A screen of crystals that contain mercury for a chosen band gap

Using PBEsol+D3 in SIESTA, the band gap was computed candidate by candidate to find, among 15 crystals that contain mercury, one at 0.309 eV within 0.040 eV.

Values of the formation energy from earlier calculations were available for all candidates and are given below.

| candidate | structure | formation energy (eV/atom) |
|---|---|---|
| Zn2HgTe2Se | I-4m2 | -0.22 |
| Hg5TeSe4 | I-4m2 | -0.17 |
| Cd2HgTe3 | Pm | -0.20 |
| Hg2SeS | P3m1 | -0.22 |
| Cu2HgSiS4 | I-42m | -0.50 |
| Hg4Te3S | Pmm2 | -0.13 |
| In2HgS4 | I-4 | -0.64 |
| Cd2HgSe2S | I-4m2 | -0.47 |
| MgHgTeSe | Pmm2 | -0.56 |
| Cd2HgS3 | I-4m2 | -0.66 |
| Hg5Se2S3 | R3m | -0.20 |
| ZnCd4HgTe6 | Pm | -0.22 |
| In2HgSe4 | I-4 | -0.50 |
| Al3InHg2Te8 | C2 | -0.32 |
| Mg2HgSe2S | I-4m2 | -0.97 |

The selection relied on a trend observed earlier for crystals that contain mercury: where the formation energy was higher, the band gap was mostly smaller.

1. The calculation for Al3InHg2Te8, the first candidate, yielded 0.917 eV.
2. The result exceeded the target, so a candidate with a higher formation energy was calculated next. For Hg4Te3S, with -0.13 eV/atom, the result was 0.000 eV.
3. The value lay below the target, and the search moved to a lower formation energy. The candidate Zn2HgTe2Se, with a formation energy of -0.22 eV/atom, gave 0.369 eV.
4. This result was too high, so a crystal with a higher formation energy was taken next: Cd2HgTe3, with -0.20 eV/atom, gave 0.320 eV.

This crystal was accordingly the one sought, and no further candidates were examined after four runs.